**Finding the pressure that gives HfSiC2 (P6_3mc) a target change in volume per atom**

We look for the pressure at which HfSiC2 (P6_3mc) has a change in volume per atom of -2.796 %, within 0.200 %, and run PET-OMAD-S calculations in UPET 0.3.1 to find it. The data set contains runs at 2.5, 5, 7.5 and 10 GPa only.

We start at 10 GPa and obtain -5.237 %. A value that is too low at the outermost setting leaves only one direction open. The search therefore tries 5 GPa next and obtains -2.745 %. That matches the target of -2.796 % within the tolerance, and the search ends after two runs. Interpolating the results, we estimate that exactly -2.796 % occurs at about 5.10 GPa.